The aim is to find, among 8 crystals that contain indium, a crystal whose formation energy is -2.7711 eV/atom to within 0.0200 eV/atom. Candidates are calculated one after another using MACE-MPA-0 in MACE. Previous calculations give the following mean nearest-neighbour distances for the candidates.

```
candidate       structure  mean nearest-neighbour distance (Å)
BaSr3Ta2In2O12       I4mm                               2.1764
Al2In2As3P           Fmm2                               2.4768
NbIn7               Im-3m                               3.1633
InSbTe4              Cmmm                               2.9627
GaIn3Sb4              R3m                               2.7964
InCuAg2              Pmm2                               2.8697
ZnInPt6            P4/mmm                               2.7908
InCu                 R-3m                               2.7836
```

Earlier results for crystals that contain indium show that those with a larger mean nearest-neighbour distance mostly also have a higher formation energy. This relation guides the choice of the next candidate.

For the first candidate, InCuAg2, the formation energy comes out as 0.0661 eV/atom. The last value being too high, BaSr3Ta2In2O12 follows, with a smaller mean nearest-neighbour distance of 2.1764 Å. It returns -2.7606 eV/atom. With this result inside the tolerance, the crystal is identified and the search stops.